This search covers 12 crystals of two elements. The goal is a mean nearest-neighbour distance of 2.4420 Å, within 0.0200 Å. Candidates are calculated one at a time with HSE06 in the unnamed plane-wave code. The mean atomic mass is already known for each candidate. The table lists it.

```
candidate,mean atomic mass (u)
Os3Ge (P6_3/mmc),161
Cu3N (ReO3 type),51
ZrSi2 (Cmcm),49
MoP (NiAs type),63
Hf5Te4 (I4/m),156
Pt4Mo (I4/m),175
CdO (wurtzite),64
ZrS2 (Fd-3m),52
CdS (zinc blende),72
TaMo7 (P4/mmm),107
Pb3O4 (Pbam),98
AlAg2 (Cmcm),81
```

We know something about crystals of two elements from earlier results. Their mean atomic mass and mean nearest-neighbour distance mostly rise together. So a candidate with a higher mean atomic mass likely has a larger mean nearest-neighbour distance. We start with Cu3N. The result is 1.9084 Å. The result is below the target. The next candidate should have a higher mean atomic mass. We take Hf5Te4, whose mean atomic mass is 156 u. It gives 2.9185 Å. By a straight line through the last two results, we need a mean atomic mass of about 106 u. TaMo7 has 107 u, the nearest value left. Its result is 2.7245 Å. Too high. We move to a lower mean atomic mass and choose MoP (63 u). The result is 2.4400 Å. The tolerance is met. We have found the crystal we were looking for.